How the volume per atom of CoNiRuSi6 (Imm2) depends on pressure

For CoNiRuSi6 (Imm2), I searched for the pressure that gives a volume per atom of 12.9 Å³, within 0.1 Å³. The runs used PBEsol in GPAW. Any run would have to use one of 0, 4, 8 and 16 GPa.

I started at 0 GPa. That gives 13.4 Å³.

Right now the value is too high. Since pressure lowers the volume per atom, I moved to 4 GPa. The value there is 13.2 Å³.

A linear estimate through the last two runs points to about 10.0 GPa. 8 GPa is the nearest setting available, and it gives 12.9 Å³.

That is within the tolerance, so the search stops here.